Target: a volume per atom of 14.160 Å³ for Ti4In2CO (P-3m1), within 0.010 Å³. The biaxial strain in the (0001) plane is varied. Runs use PBEsol in Quantum ESPRESSO. Runs are available only at -1.5, -1, -0.5 and 0 %.

The first run is at 0 %. It gives 14.342 Å³. So far the value is too high. The search moves to -0.5 % because stretching a crystal usually gives it more volume. Result: 14.252 Å³. The last two runs, joined by a straight line, point to about -1.01 %. The closest available setting is -1 %, which gives 14.162 Å³. This is within the tolerance. The search ends.

Runs, in the order made:

```json
[
  {"strain (%)": 0, "volume per atom (Å³)": 14.342},
  {"strain (%)": -0.5, "volume per atom (Å³)": 14.252},
  {"strain (%)": -1, "volume per atom (Å³)": 14.162}
]
```